The question is which of 10 crystals of space group P-3m1 has an elastic constant C33 of 209.45 GPa, within 20.00 GPa. The elastic constant C33 is calculated for one candidate at a time with MACE-MPA-0 in MACE.

Listed below is the volume per atom of every candidate, as obtained in earlier calculations.

| candidate | volume per atom (Å³) |
|---|---|
| CdPb2S3 | 24.79 |
| Co2Cu | 11.23 |
| CuPdSn2 | 20.08 |
| SrCaO2 | 15.92 |
| TiTaN2 | 10.40 |
| CsLiI2 | 41.46 |
| TaAlN2 | 9.78 |
| Rb4AuRhC4 | 26.67 |
| Cr2PdRuP4 | 13.17 |
| Cu2Ru3 | 14.39 |

In earlier results for crystals of space group P-3m1, the elastic constant C33 is mostly lower where the volume per atom is larger. This is used to choose the next candidate.

For Co2Cu, the first candidate, the elastic constant C33 comes out as 338.47 GPa.

The value lies above the target, so the search turns to a larger volume per atom and takes SrCaO2, at 15.92 Å³. This gives 247.62 GPa.

Linear estimation from the last two results suggests a volume per atom of about 17.89 Å³. With 20.08 Å³, CuPdSn2 is the nearest candidate left. It yields 142.87 GPa.

No remaining candidate has a volume per atom between 15.92 Å³ and 20.08 Å³, which is where the results so far and the guiding rule put the wanted crystal. The search therefore ends without finding it. The nearest value was 247.62 GPa, obtained for SrCaO2.